Crystals that contain selenium with a prescribed density

Calculations with PET-OMat-S+D3(BJ) in UPET, done one candidate at a time, are used to find which of 8 crystals that contain selenium has a density of 4.839 g/cm³ within 0.050 g/cm³. Known values of mean atomic mass for all candidates are listed below.

```json
[
  {"candidate": "Ga7InSe7S", "structure": "P3m1", "mean atomic mass (u)": 74.23},
  {"candidate": "TaVSe5", "structure": "Pm", "mean atomic mass (u)": 89.54},
  {"candidate": "Ga3InSe3S", "structure": "P3m1", "mean atomic mass (u)": 74.12},
  {"candidate": "Sn2Se3S", "structure": "Cm", "mean atomic mass (u)": 84.40},
  {"candidate": "Bi6Te7Se2", "structure": "C2/m", "mean atomic mass (u)": 153.67},
  {"candidate": "TiCu2PbSe4", "structure": "I-4", "mean atomic mass (u)": 87.26},
  {"candidate": "Zn3HgSe4", "structure": "Pm", "mean atomic mass (u)": 89.08},
  {"candidate": "Al2Ga4Se3S3", "structure": "Cm", "mean atomic mass (u)": 55.50}
]
```

Within crystals that contain selenium, earlier results link a higher mean atomic mass to a higher density in most cases, which guides the choice of candidates.

TaVSe5 comes first. Its density is 5.427 g/cm³. Since the result exceeds the target, Ga3InSe3S follows, its mean atomic mass being lower at 74.12 u. The result is 4.969 g/cm³. Too high a value calls for a lower mean atomic mass. The candidate Al2Ga4Se3S3, with 55.50 u, is calculated next and gives 4.009 g/cm³. No match was found. Judging by the results gathered and the rule used to steer the search, the expected mean atomic mass lies between 55.50 u and 74.12 u, but none of the candidates not yet tried falls within it. Of the crystals computed, Ga3InSe3S came closest, at 4.969 g/cm³.